## Selection of a crystal by effective hole mass among crystals of three elements

Target: an effective hole mass of 0.57 mₑ, within 0.06 mₑ. Candidates: 9 crystals of three elements. Method: PW91 in Quantum ESPRESSO 7.5, one candidate per run. The crystal structures had been relaxed with PBE before these calculations.

Values of minimum direct gap for each candidate, from earlier calculations, are listed below.

| candidate | structure | minimum direct gap (eV) |
|---|---|---|
| Al3As2P | Imm2 | 1.64 |
| Al4BiSb3 | P-4m2 | 0.71 |
| La4Te3N2 | Pnnm | 0.69 |
| TiGeO4 | Pmmm | 1.32 |
| Hf3TiO8 | I-42m | 3.52 |
| K6HgTe4 | P6_3mc | 1.32 |
| Al2SbAs | R3m | 0.37 |
| TiSn3O8 | I-42m | 1.78 |
| BaB2C6 | Amm2 | 0.66 |

Among crystals of three elements, a larger minimum direct gap has mostly been found together with a larger effective hole mass in earlier results. This trend is used to select candidates.

The first candidate is La4Te3N2. Its effective hole mass comes out as 0.71 mₑ.

Since the value is above the target, Al2SbAs is chosen next for its smaller minimum direct gap of 0.37 eV. It yields 0.18 mₑ.

A linear estimate from the last two results gives a minimum direct gap of roughly 0.61 eV. The closest remaining candidate is BaB2C6 (0.66 eV), with a result of 0.28 mₑ.

The search terminates here, after three runs, with no crystal found. The current results, read against the search rule, indicate a minimum direct gap between 0.66 eV and 0.69 eV for the wanted crystal. No remaining candidate has a minimum direct gap within these limits. The closest computed value was 0.71 mₑ, for La4Te3N2.